This memo describes a search for the biaxial strain in the (110) plane at which Nb3Ge (Pm-3n) has a volume per atom of 16.032 Å³, within 0.030 Å³. Each run is a calculation with LDA in GPAW. Only the settings -2, -1, 0, +1 and +2 % can be used for the calculations.

The search begins at +1 %. The result is 16.329 Å³. The value so far is too high. Since stretching a crystal usually gives it more volume, the next run moves to -1 %, which gives 16.020 Å³.

The value falls within the tolerance of the target, which completes the search in two runs. An interpolation between the runs gives about -0.92 % as the setting for exactly 16.032 Å³.